To find which of 11 crystals of three elements reaches a minimum direct gap of 1.5 eV (within 0.1 eV), I calculated candidates one after the other using PBEsol in Quantum ESPRESSO. The crystal structures were relaxed with PBE+D3(BJ) before these calculations.

Below is the mean atomic mass of each candidate, which was known beforehand.

| candidate | mean atomic mass (u) |
|---|---|
| WSeS (P-6m2) | 98.3 |
| Sn2SeS3 (Pmc2_1) | 68.8 |
| SI2O6 (C2/c) | 42.4 |
| WMoO4 (P-6m2) | 57.3 |
| AlB3N4 (Pmm2) | 14.4 |
| AlB7N8 (Imm2) | 13.4 |
| MoTeS (R3m) | 85.2 |
| Al3B5N8 (Imm2) | 15.4 |
| AlB5N6 (R32) | 13.8 |
| AlB7P8 (Imm2) | 21.9 |
| AlB7As8 (Imm2) | 43.9 |

The guide here was a trend from earlier results for crystals of three elements, in which a higher mean atomic mass mostly comes with a smaller minimum direct gap.

MoTeS came first and gave 1.2 eV.

The value was below the target. Going to a lower mean atomic mass meant Sn2SeS3, at 68.8 u, which gave 0.8 eV.

With Sn2SeS3, the value went the wrong way despite the rule of thumb. The mean atomic mass evidently isn't the whole story. With the result too low, AlB7As8 came next because of its lower mean atomic mass (43.9 u). It gave 0.6 eV.

For AlB7As8 the result went the opposite way from what the mean atomic mass suggested, so the mean atomic mass is not the only factor. With the result too low, Al3B5N8 came next because of its lower mean atomic mass (15.4 u). It gave 1.6 eV.

That puts it within the tolerance, so I stopped the search with this crystal.